The aim here is to find the biaxial strain in the (001) plane that gives Cr3WO12 (Pm) a minimum direct gap of 1.220 eV, within 0.004 eV. I ran the calculations with rev-vdW-DF2 in VASP. The settings are limited to 0, +1.2, +2.4 and +3.6 %, so any run has to use one of them.

I began with a run at +1.2 % and got 1.247 eV. The result lies above the target, but one run says nothing about the direction, so I added a run at +3.6 %. That gave 1.184 eV. Following a straight line through the last two runs leads to about +2.2 %. The nearest available setting, +2.4 %, gave 1.218 eV. Since this lies within the tolerance, no further runs were needed. The search took three runs in total.